The question is at which biaxial strain in the (001) plane the in-plane stress of ZrHfTi2O8 (Pmmm) reaches -5.487 GPa, within 1.000 GPa. This can be answered with calculations using PET-OMat-S in UPET. The set of settings is fixed at -2, -1, +1 and +2 %, and runs outside that set are not possible.

At -2 % the result is -11.858 GPa. The value so far is too low. Since more stretching needs more tensile stress, the next setting to try is +1 %, which gives 5.133 GPa.

A straight line through the last two runs reaches the target at about -0.9 %. The nearest available setting is -1 %, which gives -5.626 GPa. That counts as a match for the target, and the search is finished after three runs.